So, for ZrCo6SiGe5 (P6mm), we're looking for the biaxial strain in the (0001) plane where the density comes out at 7.769 g/cm³, within 0.040 g/cm³. Each run is a MACE-MPA-0 calculation in MACE 0.3.16. Before guessing, remember that the setting can only be -3, -1.5, 0, +1.5 and +3 %, because those are the runs we are able to do.

Starting with 0 %, the result is 8.127 g/cm³. With the value too high, and given that stretching a crystal usually lowers its density, the next setting to try is +1.5 %. It gives 7.952 g/cm³. From a linear estimate based on the last two runs, the target should be near +3.1 %, so the next run is at +3 %, the nearest available, giving 7.782 g/cm³. So we are within the tolerance of the target and can stop here.